This search goes through 8 crystals that contain silver, calculating one density at a time with PBEsol in VASP, until one comes within 0.200 g/cm³ of 3.890 g/cm³.

Before the search begins, the mean atomic mass is known for every candidate. The table lists these values.

```json
[
  {"candidate": "Ni2CuAg", "structure": "F-43m", "mean atomic mass (u)": 72.2},
  {"candidate": "LiAgPd2", "structure": "Heusler", "mean atomic mass (u)": 81.9},
  {"candidate": "GaAgSe2", "structure": "Cm", "mean atomic mass (u)": 83.9},
  {"candidate": "Cu3Ag3Pt", "structure": "Cmcm", "mean atomic mass (u)": 101.3},
  {"candidate": "In7Cu2Ag2Au", "structure": "P2", "mean atomic mass (u)": 112.0},
  {"candidate": "RbAgB2F8", "structure": "Amm2", "mean atomic mass (u)": 30.6},
  {"candidate": "CoCu2Ag", "structure": "R-3m", "mean atomic mass (u)": 73.5},
  {"candidate": "Li4AgF5", "structure": "C2/m", "mean atomic mass (u)": 23.1}
]
```

Earlier results for crystals that contain silver show that those with a higher mean atomic mass mostly have a higher density. We use this to guide the choice of the next candidate.

The first candidate is Cu3Ag3Pt, with a density of 11.884 g/cm³. The value lies above the target. We therefore choose a crystal with a lower mean atomic mass, namely Li4AgF5 (23.1 u), which gives 3.931 g/cm³. This result meets the tolerance, so this crystal is the one we wanted.